**Finding the pressure that gives SiO2 (rutile) a chosen lattice parameter c**

Runs in UPET 0.3.1 with PET-MAD-S 1.6 are used to find the pressure at which the lattice parameter c of SiO2 (rutile) comes to 2.6564 Å, to within 0.0008 Å. Calculations are limited to 0, 2.5, 5 and 7.5 GPa.

The search begins at 2.5 GPa, which gives 2.6622 Å. So far the result is too high. It is known that pressure usually shortens the lattice parameters. The search therefore moves to 5 GPa, which gives 2.6579 Å.

Still short of the target, so the search continues in the same direction to 7.5 GPa, giving 2.6537 Å. The search ends without a match. 5 GPa and 7.5 GPa are neighbours among the available settings, and their results bracket 2.6564 Å, yet both fall outside the tolerance. The closer one is 5 GPa, with 2.6579 Å. Linear interpolation puts the target at about 5.9 GPa.